For WSeS (P-3m1), we seek the biaxial strain in the (0001) plane at which the volume per atom comes to 18.06 Å³ within 0.07 Å³, using PBE+D3(BJ) calculations in VASP. Calculations are available only at -2.4, -1.2, 0, +1.2 and +2.4 %, so the answer must be chosen from these settings.

Starting at −2.4 % gives 17.89 Å³. The value so far is too low. Since stretching a crystal usually gives it more volume, the next run uses 0 %, which gives 18.61 Å³. The runs at −2.4 % and 0 % fall on either side of the target. A run at −1.2 %, lying between the two, gives 18.25 Å³. The search ends without a match. Neighbouring settings −2.4 % and −1.2 % give results on either side of 18.06 Å³, neither within the tolerance. Of the two, −2.4 % comes closest with 17.89 Å³. Interpolating linearly between them gives about −1.8 % for the target.